## Adjustment of the volume per atom of ZnS (zinc blende) by share of Zn replaced by Hg

At which share of Zn replaced by Hg does the volume per atom of ZnS (zinc blende) come to 22.2 Å³, to within 0.3 Å³? Calculations with SCAN+rVV10 in VASP 6.6.1 are used to answer this. Calculations are available only at the following settings: 0, 25, 50, 75 and 100 %.

Starting at 100 %, the value obtained is 25.5 Å³.
At the extreme setting used first, the value was too high. This leaves only the settings on one side to be tried. The run at 75 % gives 23.8 Å³.
The straight line defined by the last two runs meets the target at approximately 51 %. The next run is therefore made at 50 %, the nearest available setting, giving 22.1 Å³.
This is close enough to the target of 22.2 Å³ to satisfy the tolerance. The search therefore ends, having required three runs.